This entry records the search for a crystal, among 10 crystals that contain indium, with an estimated Vickers hardness of 4.2 GPa, within 0.1 GPa. The estimated Vickers hardness is calculated with SevenNet-0 in SevenNet, one candidate at a time. Earlier calculations provide the volume per atom for every candidate, as given in the following table.

```
candidate,structure,volume per atom (Å³)
GaIn2Sb3,Cc,34.332
In6AsP5,C222,26.792
AlIn2As2P,I-4m2,26.257
Ga4InN5,R3m,12.556
GaInAsN,R3m,19.715
Al3InBP5,Cm,19.615
GaIn6P7,R3m,25.621
In2AsP,Pmn2_1,27.795
Al3InP4,P-43m,22.117
In3SbAs2,Cm,31.824
```

Earlier results for crystals that contain indium show that those with a larger volume per atom mostly have a lower estimated Vickers hardness. This trend guides the choice of the next candidate. Calculated first, Al3InBP5 gives an estimated Vickers hardness of 5.0 GPa. Too high, so Al3InP4 is tried next, with a larger volume per atom of 22.117 Å³. Its result is 5.0 GPa. That is too high, so the next candidate has a larger volume per atom: GaIn6P7, at 25.621 Å³. It gives 4.4 GPa. The straight line defined by the last two results meets the target at a volume per atom of approximately 26.789 Å³. The next calculation is therefore for In6AsP5, whose volume per atom of 26.792 Å³ is the closest available, and it gives 4.2 GPa. With this result inside the tolerance, the crystal sought has been found after four runs.